Finding the biaxial strain in the (110) plane that gives TiTaRu2 (P4/mmm) a target Fermi velocity

The Fermi velocity of TiTaRu2 (P4/mmm) should come to 3.54 ×10⁵ m/s, within 0.01 ×10⁵ m/s. Runs with AM05 in VASP search for the biaxial strain in the (110) plane that gives it. The only available settings are -2, -1, 0, +1 and +2 %.

A first run at 0 % yields 3.45 ×10⁵ m/s.
Too low. One run gives no direction, so the second is at -2 %, giving 3.29 ×10⁵ m/s.
Drawing a straight line through the last two results puts the target near +1.1 %. The closest available setting is +1 %, which gives 3.54 ×10⁵ m/s.
That is close enough to the target of 3.54 ×10⁵ m/s, and the search stops after three runs.